We look for a crystal among 9 crystals that contain oxygen whose volume per atom is 12.1 Å³, to within 0.2 Å³. Each candidate is calculated separately with PBE+U, using VASP.

For every candidate, the mean atomic mass is known beforehand. It is given in the following table.

```
candidate   structure  mean atomic mass (u)
MgMnB3O7         Cmme                    19
Rb2V2MnO7     P-42_1m                    37
NaV4O10          C2/m                    26
YMn4Co3O12       Im-3                    34
SrMn2NiO6        C2/m                    35
SrAl2Fe2O6       I4cm                    32
V2WO6        P4_2/mnm                    42
SrCrGe2O7        Cmcm                    36
Li3TiFe3O8       R-3m                    24
```

The choice is guided by earlier results for crystals that contain oxygen. In those, crystals with a higher mean atomic mass mostly show a larger volume per atom.

The first calculation, for YMn4Co3O12, gives 10.2 Å³. That is too low, so a crystal with a higher mean atomic mass is next: Rb2V2MnO7, with a mean atomic mass of 37 u. It gives 19.3 Å³. Linear estimate from the last two points: a mean atomic mass of about 35 u. The closest remaining candidate is SrMn2NiO6, at 35 u, and it yields 11.2 Å³. The last two results, on a straight line, point to a mean atomic mass of roughly 35 u. Among those left, SrCrGe2O7 is closest (36 u). Result: 14.4 Å³. At this point the protocol stops. The rule we followed, together with the results collected so far, places the mean atomic mass of the wanted crystal between 35 u and 36 u. No candidate that remains untried has a mean atomic mass in that interval. The nearest value we obtained was 11.2 Å³, for SrMn2NiO6.